### Dependence of the density of Ti2CS (P6_3/mmc) on the biaxial strain in the (0001) plane and choice of a working point

The question here is which biaxial strain in the (0001) plane gives Ti2CS (P6_3/mmc) a density of 4.526 g/cm³, to within 0.010 g/cm³. Calculations with r2SCAN, run in the unnamed plane-wave code, are used to answer it. We can perform runs at -2, -1, 0, +1 and +2 %, but at no other settings.

We begin at 0 %, which yields 4.659 g/cm³.

Because stretching a crystal usually lowers its density, a result that is too high tells us which side to search next. The protocol takes +1 % and obtains 4.591 g/cm³.

A linear estimate from the last two points puts the target near +2.0 %, so the run is made at +2 %, the closest setting available, and gives 4.525 g/cm³.

That is within the tolerance, and no further run is needed.